The volume per atom of LiInO (P4/mmm) was to be brought to 13.256 Å³, within 0.030 Å³, by choice of the biaxial strain in the (001) plane. The runs used SevenNet-l3i5 in SevenNet. No runs were possible between or beyond the listed settings, which were -2.25, -1.5, -0.75 and 0 %.

The run at -1.5 % came first and gave 13.088 Å³. With the value so far too low, the search moved to the side indicated by the physics, because stretching a crystal usually gives it more volume. The run at -0.75 % gave 13.271 Å³. This was within the tolerance, and the search ended after two runs. Interpolation between the runs put the exact value of 13.256 Å³ at about -0.811 %.